This workflow searches for the biaxial strain in the (0001) plane that brings the density of SnPbO2 (R3m) to 8.043 g/cm³ (tolerance 0.020 g/cm³). Each run is an r2SCAN calculation in VASP 6.6.1. The permitted settings are fixed at -3, -1.5, 0, +1.5 and +3 %, and no other values can be requested.

The search begins with a run at −3 %. The result is 8.390 g/cm³. Because stretching a crystal usually lowers its density and the current value is too high, the workflow selects 0 % as the next setting. It returns 8.148 g/cm³. The last two runs, joined by a straight line, point to about +1.3 %. Running at the nearest available setting, +1.5 %, gives 8.044 g/cm³. As this falls within the tolerance, the search is complete after three runs.

The table below lists every run described above, in the order in which it was carried out.

| strain (%) | density (g/cm³) |
|---|---|
| −3 | 8.390 |
| 0 | 8.148 |
| 1.5 | 8.044 |